Matching a target band gap within crystals of space group Fm-3m

Using optB88-vdW in VASP, I calculate the band gap of 11 crystals of space group Fm-3m one at a time until one reaches 2.978 eV within 0.200 eV. Before these calculations, I relaxed the crystal structures with r2SCAN. The mean atomic mass of all candidates is known beforehand. It is given in the following table.

```
candidate  mean atomic mass (u)
K2AgSbCl6                  52.1
Rb2InAgF6                  50.8
Pd7W                      116.1
K2CuSbCl6                  47.6
Ni7W                       74.3
Ba2TaGaO6                  62.1
Rb2NaInF6                  42.3
Ir7W                      191.2
K2NaSbCl6                  43.6
Ba2TaBiO6                  76.1
Ba2TiTaO6                  59.9
```

The choice follows what earlier results show for crystals of space group Fm-3m, namely that the band gap tends to fall as the mean atomic mass rises.

The search begins with Rb2InAgF6. Its band gap is 1.695 eV. The result is below the target. Next is Rb2NaInF6, with a lower mean atomic mass of 42.3 u, which gives 5.601 eV. That is too high, so I take a crystal with a higher mean atomic mass next: K2CuSbCl6, whose mean atomic mass is 47.6 u. It gives 0.692 eV. That is too low, so I take a crystal with a lower mean atomic mass next: K2NaSbCl6, whose mean atomic mass is 43.6 u. It gives 3.108 eV. The result lies within the tolerance, so this crystal is the one sought.